## Adjustment of strain along [001] under uniaxial stress to reach the required volume per atom of TaMo3Se3S5 (Pm)

The objective was a volume per atom of 18.812 Å³ (tolerance 0.030 Å³) for TaMo3Se3S5 (Pm), adjusted through the strain along [001] under uniaxial stress. Runs were done in VASP with PBE+D3(BJ). No runs could be made outside the settings -1.5, -0.75, 0, +0.75 and +1.5 %.

Run one was done at 0 % and gave 18.538 Å³. It was known that stretching a crystal usually gives it more volume. As the current value was too low, the search moved to +1.5 %, which gave 18.793 Å³. That value lay within the tolerance, and the search was closed.